How the volume per atom of LaC2 (I4/mmm) depends on pressure: status of the search

This part concerns LaC2 (I4/mmm). Using PBEsol calculations in VASP 6.6.1, I search for the pressure at which its volume per atom is 15.77 Å³, give or take 0.07 Å³. My runs are restricted to 0, 2.5, 5, 7.5 and 10 GPa.

My first calculation was at 7.5 GPa. The result is 15.42 Å³.

The value so far was too low. Since pressure lowers the volume per atom, I moved to 5 GPa, on the side this points to, and obtained 15.73 Å³. That is close enough to the target of 15.77 Å³, and the search ends here.